Calculations with PBEsol in VASP 6.6.1 are made for one candidate after another, to find which of 9 films with (001) faces that contain carbon has a work function of 3.463 eV within 0.060 eV.

From earlier calculations, the candidates have the following values of mean nearest-neighbour distance.

| candidate | crystal structure | film | mean nearest-neighbour distance (Å) |
|---|---|---|---|
| Pa3Si2C4(001) | – | 9 Å, Si at the surface | 1.922 |
| Ti3CN2(001) | I4/mmm | 6.4 Å | 2.067 |
| Ti2Ta2Nb2C3(001) | C2/m | 7.2 Å | 2.112 |
| VC(001) | rock salt | 4.1 Å | 1.988 |
| HfTaC2(001) | – | 9 Å, Hf at the surface | 2.201 |
| Hf2TiC3(001) | Immm | 19.1 Å | 2.202 |
| NbInC2(001) | – | 9 Å, In at the surface | 2.232 |
| NbC(001) | – | 11 Å, Nb at the surface | 2.178 |
| Si2C3(001) | C2/m | 12.7 Å | 1.674 |

Previous calculations on films with (001) faces that contain carbon show a tendency for the work function to be smaller when the mean nearest-neighbour distance is larger, and this informs the selection.

1. For the first candidate, VC(001), the work function is found to be 4.026 eV.
2. This is too high, so a crystal with a larger mean nearest-neighbour distance is taken next: Ti2Ta2Nb2C3(001), whose mean nearest-neighbour distance is 2.112 Å. It gives 4.583 eV.
3. Against the rule of thumb, Ti2Ta2Nb2C3(001) lies further from the target. Other factors besides the mean nearest-neighbour distance evidently play a part, and the search goes on. Since the result is too high, Hf2TiC3(001) is chosen next for its larger mean nearest-neighbour distance of 2.202 Å. The result is 3.426 eV.

This lies within the tolerance of the target, and the crystal is the one looked for. The search ends after three runs.